For ZrNb5N6 (R32), the question is at which pressure the lattice parameter a reaches 5.201 Å, within 0.002 Å. Calculations with r2SCAN in VASP answer it one run at a time. Only the following settings can be computed: 0, 1.5, 3 and 6 GPa.

The first run, at 0 GPa, gives 5.231 Å.

With the current result too high, physics offers a clear hint: pressure usually shortens the lattice parameters. Following that hint, the search moves to 1.5 GPa, which gives 5.223 Å.

A straight line through the last two runs reaches the target at about 5.6 GPa. The nearest available setting is 6 GPa, which gives 5.200 Å.

The target of 5.201 Å has now been reached closely enough, and the search finishes after three runs.